We look for the strain along [11-20] under uniaxial stress at which AlIn2As3 (P3m1) has a mean nearest-neighbour distance of 2.531 Å. A difference of 0.001 Å is allowed. The runs use PBEsol in GPAW. Only a fixed set of settings can be used. These are -3.6, -2.4, -1.2 and 0 %.

The first setting is 0 %. It gives 2.540 Å. With the value too high, and knowing that stretching a crystal usually moves its atoms apart, we choose -2.4 %. This run gives 2.529 Å. The target lies between the results at -2.4 % and 0 %. So we try -1.2 %, which lies between them. It gives 2.535 Å. We end with the pair -2.4 % and -1.2 %. They are neighbours, and their results lie on either side of 2.531 Å. Neither is within the tolerance. The closer one is -2.4 %, at 2.529 Å. Along a straight line between the two results, the target would be reached at about -2.0 %.